The lattice parameter a of TiCu (P4/nmm) depends on the pressure. We look for the pressure at which it equals 3.056 Å, within 0.002 Å. All runs use PBEsol in the unnamed code. The calculations are limited to the settings 0, 1.5, 3, 4.5 and 6 GPa.

We begin at 0 GPa. The result is 3.078 Å. Physics helps here: pressure usually shortens the lattice parameters. The current value is too high. So we move to 3 GPa. Its result is 3.057 Å. The result agrees with the target 3.056 Å within the tolerance. We stop after two runs.